## Finding the strain along [0001] under uniaxial stress that gives CuAuSn2 (P3m1) a target uniaxial stress

The aim here is to find the strain along [0001] under uniaxial stress at which CuAuSn2 (P3m1) has a uniaxial stress of -2.2 GPa, within 0.3 GPa, using r2SCAN calculations in VASP. Calculations can be carried out only at -2, -1, +1 and +2 %, so any answer is restricted to these settings.

The search begins with a run at -2 %. The result is -3.3 GPa. At this point the result is too low. It is known that more stretching needs more tensile stress, so the search moves to +1 %, obtaining 1.4 GPa. Drawing a straight line through the two most recent points suggests about -1.3 %. The closest setting that can be used is -1 %, yielding -1.6 GPa. The workflow reports no suitable setting. The target, -2.2 GPa, falls between the results of the adjacent settings -2 % and -1 %, and neither is within the tolerance. -1 % is the closer, giving -1.6 GPa. A linear estimate puts the crossing at about -1.4 %.